Matching a target effective electron mass within crystals of four elements

The aim was to identify which of 10 crystals of four elements had an effective electron mass of 0.30 mₑ within 0.01 mₑ. Candidates were calculated one after the other with PBEsol+D3(BJ) in SIESTA 5.4.2. All calculations used structures previously relaxed with PBE+D3(BJ). The following table lists the candidates together with their band gap, taken from earlier calculations.

```
candidate    structure  band gap (eV)
In8Te2Se3S3         Pm           0.41
As4Se3SI4           Pm           0.92
Ga3In3Se4S2         Cm           0.51
BiSbTeSe2         P2/m           0.32
Sb4Se3SI4           Pm           1.22
BiSbTeSe2          R3m           0.35
Ga3InTeSe3        P3m1           0.33
GaInSeS             Cm           0.68
Al4Te2SeS         P3m1           0.79
Bi4Se3SI4           Pm           1.39
```

The selection relied on a trend observed earlier for crystals of four elements: where the band gap was larger, the effective electron mass was mostly larger as well.

First, 0.12 mₑ was obtained for GaInSeS. Since the value fell short of the target, the next candidate was chosen with a larger band gap. The calculation for Sb4Se3SI4 (1.22 eV) yielded 0.30 mₑ. The calculation for Sb4Se3SI4 gave 0.30 mₑ, which met the target of 0.30 mₑ. In total, two runs were needed.